Calculations with PBEsol in Quantum ESPRESSO were run one candidate at a time to find which of 10 films with (11-20) faces had an electron affinity of 2.9 eV, within 0.1 eV.

The band gap of each candidate was already known from earlier calculations and is listed below.

\begin{tabular}{lrrr}
\hline
candidate & crystal structure & film & band gap (eV) \\
\hline
ZnHg4Te5(11-20) & R3m & 6.8 Å & 0.88 \\
ScAlIn2N4(11-20) & – & 7 Å, Al at the surface & 1.42 \\
Mg2Cd3Te5(11-20) & R3m & 9.2 Å & 1.79 \\
Zn4Te2SeS(11-20) & P3m1 & 8.2 Å & 1.98 \\
SiGe(11-20) & P3m1 & 3.9 Å, H-capped & 2.07 \\
Cd2PCl(11-20) & P3m1 & 4.3 Å & 1.95 \\
Mg2Cd2HgS5(11-20) & R3m & 6.1 Å & 1.86 \\
ZnGeO3(11-20) & R3c & 10.1 Å & 1.16 \\
InAgSe2(11-20) & P3m1 & 6.4 Å & 0.76 \\
RbKCl2(11-20) & R-3m & 4.5 Å & 4.63 \\
\hline
\end{tabular}

Previous results for films with (11-20) faces pointed to a smaller electron affinity in those with a larger band gap, and this served as the guide for the search. The first candidate was ScAlIn2N4(11-20), whose electron affinity came out at 4.2 eV. Since the value was too high, the next candidate had a larger band gap. This was SiGe(11-20), with a band gap of 2.07 eV, and it gave 2.9 eV. This was the crystal in question, found after two runs.